Finding the pressure that gives ZnH6C2 (P2_1/c) the wanted refractive index at 589 nm with excitons

At what pressure does the refractive index at 589 nm with excitons of ZnH6C2 (P2_1/c) come to 1.98 (within 0.01)? To find out, we ran HSE06+BSE calculations in VASP. All geometries were relaxed with HSE06+D3 beforehand. Runs can only be done at the following settings: 0, 1, 2 and 3 GPa.

Our first run is at 0 GPa, with a result of 1.83. With the first run at one end of the range and its value too low, the remaining choices all lie on one side. Running 2 GPa gives 1.94.

Drawing a straight line through the last two results puts the target near 2.7 GPa. We run the closest setting, 3 GPa, and get 1.98. This is close enough to the target of 1.98, which ends the search after three runs.

All runs mentioned so far are listed below in the order they were carried out.

| pressure (GPa) | refractive index at 589 nm, with excitons |
|---|---|
| 0 | 1.83 |
| 2 | 1.94 |
| 3 | 1.98 |